Target: a mean nearest-neighbour distance of 2.634 Å, give or take 0.040 Å. Candidates: 11 crystals of space group P-43m. Method: LDA in GPAW, one crystal per run. The mean atomic mass is known for all candidates. Here it is:

```
candidate   mean atomic mass (u)
Al3GaP4                     34.3
ZrHf3O8                     62.9
NbCu3Se4                    74.9
Be4Se3S                     38.1
CuBC4N4                     17.8
Hf3TiO8                     59.3
Hg4Te3Se                   158.0
Lu3YPt4Sb4                 156.8
Si3GeC4                     25.6
Na2Ca3Te4                   75.2
Ga3InSb4                   101.4
```

For crystals of space group P-43m, earlier results point one way: a higher mean atomic mass mostly comes with a larger mean nearest-neighbour distance. The choice of candidate follows this.

1. The first crystal calculated is Si3GeC4. Result: 1.892 Å.
2. Too low. So next a crystal with a higher mean atomic mass: Ga3InSb4, whose mean atomic mass is 101.4 u. It gives 2.647 Å.

That matches the target of 2.634 Å, so this crystal is the one, found after two runs.